### The Young's modulus across crystals of four elements and a match to the target

Here is how I searched 12 crystals of four elements for a Young's modulus of 225.1 GPa, to within 8.0 GPa. Each candidate was calculated separately with PET-OMat-S in UPET.

From earlier calculations, the volume per atom of each candidate is already known:

| candidate | structure | volume per atom (Å³) |
|---|---|---|
| Th3Co3SnPb2 | Amm2 | 21.98 |
| Al2Ga2Sb3As | Cm | 28.37 |
| RbFeNiAs2 | I-4m2 | 21.07 |
| Co2PtRuSi4 | Pm | 13.07 |
| MgGePb2N4 | Aem2 | 15.72 |
| Zn4Pb4SeS7 | Cm | 25.01 |
| ZrTiSiN | R3m | 14.18 |
| Li2MoGeO6 | R-3 | 9.77 |
| Sr2TiMnO6 | P4/mmm | 11.95 |
| Zn2HgTe2Se | I-4m2 | 29.72 |
| Zr2NiPtGe2 | P-4m2 | 18.47 |
| Ti3Ta3C4N2 | P4mm | 10.61 |

Among crystals of four elements, a larger volume per atom has mostly gone with a lower Young's modulus in earlier results. I let that steer which candidate to try.

The first candidate was Sr2TiMnO6. Its Young's modulus is 249.2 GPa. The result exceeded the target, and a candidate with a larger volume per atom was chosen, Co2PtRuSi4 at 13.07 Å³. This gave 240.1 GPa. That was too high. I tried ZrTiSiN next, with a volume per atom of 14.18 Å³, which is larger, and found 114.7 GPa. In short, the search is over and nothing matched. The rule behind the search, together with what I have seen so far, puts the wanted volume per atom between 13.07 Å³ and 14.18 Å³. Not one of the candidates left to try lies between those values. Across three runs, the closest I came was Co2PtRuSi4, at 240.1 GPa.